Matching a required density of states near the Fermi level within crystals of space group Immm that contain silicon

We search 8 crystals of space group Immm that contain silicon for one with a density of states near the Fermi level of 0.303 states/eV per atom to within 0.010 states/eV per atom, computing each candidate in turn with PBE in CP2K 2026.2. Earlier calculations give the mean nearest-neighbour distance of each candidate:

| candidate | mean nearest-neighbour distance (Å) |
|---|---|
| ZrTaSi2 | 2.65 |
| Co2PdSi6 | 2.34 |
| CoPd2Si6 | 2.37 |
| TiTaSi2 | 2.58 |
| HfTaSi2 | 2.64 |
| CoPt2Si6 | 2.37 |
| Ni2IrSi6 | 2.36 |
| NiPd2Si6 | 2.40 |

Prior data on crystals of space group Immm that contain silicon link a larger mean nearest-neighbour distance with a higher density of states near the Fermi level in most cases. This relation directs the search.

The first candidate is ZrTaSi2, with a density of states near the Fermi level of 0.451 states/eV per atom. Too high: the next candidate needs a smaller mean nearest-neighbour distance. TiTaSi2, at 2.58 Å, yields 0.480 states/eV per atom. Against expectation, the value for TiTaSi2 moved away from the target, showing that mean nearest-neighbour distance is not all that counts. Since the value lies above the target, we choose CoPd2Si6, a crystal with a smaller mean nearest-neighbour distance (2.37 Å). It returns 0.224 states/eV per atom. From a straight line through the latest two points, the target corresponds to a mean nearest-neighbour distance of about 2.43 Å. We calculate NiPd2Si6 (2.40 Å), the closest match, and obtain 0.305 states/eV per atom. After four runs, this crystal is identified as the one sought.